**Determination of the strain along [001] under uniaxial stress giving a set uniaxial stress for Ba2ZrTiO6 (P4/mmm)**

Task: find the strain along [001] under uniaxial stress at which Ba2ZrTiO6 (P4/mmm) has a uniaxial stress of 3.3 GPa (tolerance 0.4 GPa). Method: PBE, in Quantum ESPRESSO. Runs can be made only at -1.6, -0.8, +0.8 and +1.6 %.

Run 1 (-1.6 %): -4.1 GPa. Result so far: too low. Known relation: more stretching needs more tensile stress. Next setting accordingly: +0.8 %. Value: 1.8 GPa. A straight line through the last two runs reaches the target at about +1.41 %. The nearest available setting is +1.6 %, which gives 3.5 GPa. That meets the target of 3.3 GPa within the tolerance, so no further run is needed.